### Finding the right strain along [0001] under uniaxial stress for a chosen density in Mn3Ge (P6_3/mmc)

Calculations with r2SCAN, run in VASP, are used here to find the strain along [0001] under uniaxial stress that brings the density of Mn3Ge (P6_3/mmc) to 6.99 g/cm³ within 0.01 g/cm³. The search is confined to -0.75, 0, +0.75 and +1.5 %, as these are the only settings at which runs can be made.

At 0 %, the starting point, the result is 6.97 g/cm³. It is well established that stretching a crystal usually lowers its density. Given that the current value is too low, -0.75 % is the natural next choice, and it yields 6.99 g/cm³. At -0.75 %, with 6.99 g/cm³, the target of 6.99 g/cm³ is reached within the tolerance.